The question is which of 9 films with (101) faces reaches an ionisation energy of 6.469 eV to within 0.090 eV. Candidates are calculated one after another with LDA in CP2K 2026.2. The mean nearest-neighbour distance of each candidate is known from earlier calculations and is listed below.

| candidate | crystal structure | film | mean nearest-neighbour distance (Å) |
|---|---|---|---|
| TiO2(101) | – | 10 Å, O at the surface | 1.8241 |
| GeO2(101) | – | 7 Å, O at the surface | 1.7568 |
| Ge3S2O4(101) | – | 7 Å, S at the surface | 1.9255 |
| Ge3Se2O4(101) | – | 7 Å, Se at the surface | 1.9535 |
| InTlSe2(101) | I4/mcm | 7.6 Å | 2.6744 |
| Ti2SeO3(101) | – | 10 Å, Se at the surface | 1.9188 |
| Bi2SeO2(101) | I4/mmm | 7.4 Å | 2.3089 |
| ZrO2(101) | P4_2/nmc | 11.8 Å | 2.0736 |
| Ti2SO3(101) | – | 10 Å, S at the surface | 1.8870 |

For films with (101) faces, previous results show that the ionisation energy is mostly lower where the mean nearest-neighbour distance is larger. The next candidate is chosen with this in mind.

1. The first candidate is TiO2(101), and its ionisation energy comes out at 6.919 eV.
2. This is too high, so a crystal with a larger mean nearest-neighbour distance is taken next: Ge3S2O4(101), with 1.9255 Å. It gives 6.271 eV.
3. The last two results, taken on a straight line, point to a mean nearest-neighbour distance of about 1.8945 Å. The next candidate is therefore Ti2SO3(101) (1.8870 Å), giving 7.294 eV.
4. Too high. Moving to a larger mean nearest-neighbour distance, the search takes Ti2SeO3(101), whose mean nearest-neighbour distance is 1.9188 Å, and obtains 6.491 eV.

This is the crystal that was sought, and the search ends.